# Searching among crystals of space group I-4m2 for a set value of Fermi velocity

We look for a crystal among 9 crystals of space group I-4m2 whose Fermi velocity is 2.7 ×10⁵ m/s, to within 0.4 ×10⁵ m/s. Each candidate is calculated in turn, using PBEsol in GPAW 26.7.0. Earlier calculations provide one volume per atom per candidate. The table lists these values.

| candidate | volume per atom (Å³) |
|---|---|
| SiPb | 23.3 |
| MgGaIn | 23.7 |
| NbAlAgRu | 15.5 |
| PdPtGe | 16.3 |
| TiAlAgRu | 14.8 |
| MgGaCd | 22.8 |
| MnFeNi2 | 11.3 |
| CoNi2Pd | 11.6 |
| PtSiGe | 16.8 |

Earlier results indicate a rule for crystals of space group I-4m2. Those with a larger volume per atom mostly show a higher Fermi velocity. The search relies on this rule. We start with SiPb. The calculation gives 12.2 ×10⁵ m/s. The value is above the target. The next candidate needs a smaller volume per atom. CoNi2Pd has 11.6 Å³ and gives 2.7 ×10⁵ m/s. This is the crystal that was looked for. No further candidates need to be checked.